Using rigid-ion Morse in LAMMPS, we look for the biaxial strain in the (001) plane that brings the mean nearest-neighbour distance of Mg3Ti2O7 (Cmc2_1) to 1.9452 Å, within 0.0010 Å. Only the settings -1.2, 0, +1.2 and +2.4 % are available for runs.

Starting at 0 %, the result is 1.9564 Å.

As stretching a crystal usually moves its atoms apart, and the result so far is too high, -1.2 % is tried next. It yields 1.9446 Å.

This meets the target of 1.9452 Å within the tolerance, so no further runs are needed.

Interpolated between the runs, the setting for exactly 1.9452 Å is about -1.14 %.